I searched 9 films that contain phosphorus for an electron affinity of 3.509 eV, allowing 0.020 eV. The calculations were made with HSE06@PBE in GPAW, one candidate after another. The calculations used crystal structures that had previously been relaxed with r2SCAN. From earlier calculations, the band gap of every candidate is already known. The values are as follows.

| candidate | crystal structure | film | band gap (eV) |
|---|---|---|---|
| GaIn3P4(010) | Cm | 8.1 Å | 2.245 |
| AlGa4P5(100) | Imm2 | 3.9 Å | 2.748 |
| GaP(110) | zinc blende | 17.5 Å | 1.748 |
| InP(11-20) | wurtzite | 4.2 Å | 2.702 |
| BiPO4(100) | Cmcm | 10.5 Å | 4.698 |
| BeCdSn2P4(100) | I-4 | 8.5 Å | 1.424 |
| CaZn2P2(10-11) | P-3m1 | 6.1 Å | 1.756 |
| AlIn2P3(010) | Cc | 3.5 Å | 2.918 |
| AlGa2As2P(010) | Imm2 | 7.9 Å | 1.775 |

Among films that contain phosphorus, a larger band gap has mostly gone together with a smaller electron affinity in earlier results, and this guided the search. The first candidate was GaP(110), for which the electron affinity came out as 3.984 eV. Since this exceeds the target, I turned to a crystal with a larger band gap, namely AlIn2P3(010) (2.918 eV), and obtained 3.088 eV. On a straight line through the two latest results, the target corresponds to a band gap of about 2.368 eV. Among the remaining crystals, GaIn3P4(010) is closest at 2.245 eV. It gave 3.544 eV. This value is too high. A larger band gap was called for, so I chose InP(11-20), at 2.702 eV, which gave 3.315 eV. I regret that the search ended without finding a crystal that meets the requirement. By the rule that guided it and by the results obtained, the band gap of the wanted crystal should fall between 2.245 eV and 2.702 eV. No untried candidate lies in that interval. Of all the crystals computed, GaIn3P4(010) came closest, with 3.544 eV.